Which of 11 crystals that contain gallium has an elastic constant C12 of 65.59 GPa, within 4.00 GPa? The elastic constant C12 was calculated with MACE-MPA-0+D3(BJ) in MACE 0.3.16, one candidate at a time. Previous calculations already provide the volume per atom for all candidates. They are collected in the table.

| candidate | structure | volume per atom (Å³) |
|---|---|---|
| Sc2GaInO6 | R-3 | 12.22 |
| AlGaIn2Se6 | P-6m2 | 24.36 |
| Ga4InP5 | R3m | 21.35 |
| Ga6As5N | P3m1 | 20.96 |
| GaBiO3 | cubic perovskite | 11.66 |
| Ga2SeS | P-6m2 | 23.53 |
| Ga3AsP2 | I-4m2 | 21.09 |
| Ga3In5Te8 | P3m1 | 32.82 |
| Al4GaInN6 | P3m1 | 11.39 |
| Ga2TeSe | R3m | 26.96 |
| Al2Ga2InSb5 | R3m | 29.89 |

Within crystals that contain gallium, the volume per atom and the elastic constant C12 have mostly moved in opposite directions in earlier results: a larger volume per atom, a lower elastic constant C12. That helps decide where to look.

First in line is Ga4InP5. Its elastic constant C12 is 54.40 GPa. Below the target, so the search turns to a smaller volume per atom. For Ga6As5N, with a volume per atom of 20.96 Å³, the result is 65.31 GPa. This crystal meets the target of 65.59 GPa and is the one we wanted. The search took two runs.